My aim in this section is to find the share of S replaced by Te at which CuInS2 (I-42d) attains a mean nearest-neighbour distance of 2.483 Å, to within 0.010 Å. The calculations were done with PET-OMat-S, using UPET 0.3.1. Calculations are available only at the following settings: 0, 25, 50, 75 and 100 %.

At 50 %, the starting point, the result is 2.447 Å.

Being below the target, this result calls for a second run to establish the direction. At 0 % I obtain 2.373 Å.

On a linear estimate from the last two runs, the target lies at about 74 %. The next run was therefore at 75 %, which is as close as the settings allow, and it gives 2.488 Å.

The result falls within the tolerance, and three runs were enough to reach it.

The following table gathers the runs described above in the order in which they were made.

```
share replaced (%)  mean nearest-neighbour distance (Å)
50                                                2.447
0                                                 2.373
75                                                2.488
```